We looked for a crystal with an effective electron mass of 0.29 mₑ, give or take 0.02 mₑ, among 10 crystals that contain magnesium. Candidates were calculated one by one with SCAN in VASP.

Earlier calculations have already provided the minimum direct gap for all candidates. They are:

```
candidate	minimum direct gap (eV)
MgHfO3 (P4mm)	3.03
Mg2BeCd2HgTe6 (Pm)	1.36
MgZrO3 (P4mm)	3.15
Mg2PI (P3m1)	2.88
MgCd2Te3 (Imm2)	1.61
LaMgAlO4 (I4mm)	3.48
MgCd2Se3 (Imm2)	1.63
LaMgScO4 (I4mm)	3.35
Mg3SeS2 (P-6m2)	2.95
Mg2BeCd2HgS6 (Pm)	2.03
```

Earlier results for crystals that contain magnesium show that those with a larger minimum direct gap mostly have a larger effective electron mass. This helps decide which candidate to try next. The first candidate is Mg3SeS2, with an effective electron mass of 0.53 mₑ. Too high. We move to a smaller minimum direct gap and try MgCd2Se3 (1.63 eV), which gives 0.14 mₑ. A linear estimate from the last two results points to a minimum direct gap of about 2.14 eV. The closest remaining candidate is Mg2BeCd2HgS6, at 2.03 eV, and it gives 0.23 mₑ. The result is below the target, so the next candidate should have a larger minimum direct gap. Mg2PI, with 2.88 eV, comes out at 0.35 mₑ. No match this time. For the target (0.29 mₑ), the results and the selection rule point to a minimum direct gap somewhere between 2.03 eV and 2.88 eV, and none of the candidates left to try lies there. Closest so far: Mg2BeCd2HgS6, with 0.23 mₑ.